# Which thickness of a hydrogen-capped film with (110) faces gives SiGe (zinc blende) the minimum direct gap we want?

Using GLLB-SC in GPAW, we search for the thickness of a hydrogen-capped film with (110) faces at which the minimum direct gap of SiGe (zinc blende) equals 3.260 eV within 0.100 eV. Before these calculations, all structures were relaxed with PBE. Keep in mind that runs exist for 4, 9.9, 15.9 and 21.8 Å only.

Our first run is at 9.9 Å. The result is 1.753 eV.

That is too low. One run does not show which way to go, so the second run is at 21.8 Å. It gives 1.338 eV.

That moved away from the target. We therefore turn around and try 4 Å, which gives 3.248 eV.

This lies within the tolerance of the target, so no further runs are needed.